Among 11 crystals of space group C2, we seek one whose band gap is 1.6 eV, within 0.1 eV. Calculations with PBE+rVV10L in VASP check the candidates one at a time. A separate method, PBE, was used earlier to relax the crystal structures. For each candidate, the table shows its known mean atomic mass.

```
candidate,mean atomic mass (u)
Al7InAs2P6,40.0
In2AsP,83.9
Zr6Hf2C3N5,63.1
Ga2AsP,61.3
AlIn7As2P6,72.9
Ti6WMoC2N2,51.6
Hg4GeSnSe8,116.1
Al2AsP,40.0
Al5In3As2P6,50.9
TiVSi3Ge,42.6
ZrTiGe4O12,34.5
```

The choice follows a trend seen in earlier results for crystals of space group C2. In these crystals, the band gap mostly falls as the mean atomic mass rises. A higher mean atomic mass usually means a smaller band gap.

For In2AsP, the first candidate, the band gap is 0.0 eV. That falls short. Next is Al5In3As2P6, whose mean atomic mass is lower at 50.9 u. The calculation yields 1.5 eV. This is the crystal the search was looking for.